# The biaxial strain in its plane at which Al2BN3 (single layer) reaches a target electron affinity

For Al2BN3 (single layer), we search for the biaxial strain in its plane at which the electron affinity equals 1.76 eV within 0.01 eV. All runs use HSE06@PBE in GPAW. All structures were relaxed with PBEsol before these calculations. Only -2, -1, 0, +1 and +2 % are available as settings for the runs.

A first run at 0 % returns 1.81 eV.

The value is too high. A single run cannot show the direction, so a second run at +2 % follows and gives 1.95 eV.

A straight line through the last two runs reaches the target at about −0.7 %. The nearest available setting, −1 %, gives 1.76 eV.

The run at −1 % gives 1.76 eV and meets the target.